This search determines which of 10 crystals of space group P-43m reaches a shear modulus of 51.23 GPa within 2.00 GPa. The shear modulus is obtained with PBEsol in VASP, for one candidate per run.

The candidates and their volume per atom, as obtained in earlier calculations:

| candidate | volume per atom (Å³) |
|---|---|
| Cs4SeS4 | 36.759 |
| BaNa3LuSe4 | 32.567 |
| Mn3BeSe4 | 22.587 |
| GaIn3As4 | 26.815 |
| Na3CaLuSe4 | 29.510 |
| CdHg3S4 | 25.352 |
| Zn4TeSe3 | 23.762 |
| Be4TeSe3 | 18.183 |
| B4Sb3As | 16.800 |
| Si7Sn | 21.593 |

The choice is guided by earlier results for crystals of space group P-43m: in these, the shear modulus is mostly lower where the volume per atom is larger.

The first candidate is Mn3BeSe4. Its shear modulus is 16.99 GPa.

To raise the result, B4Sb3As is chosen, whose volume per atom is smaller (16.800 Å³). Its value is 92.81 GPa.

Assuming a linear relation between the last two points gives 19.974 Å³. The remaining candidate closest to this in volume per atom is Si7Sn (21.593 Å³). Its value is 51.99 GPa.

This is the crystal that was looked for. No further candidates are examined.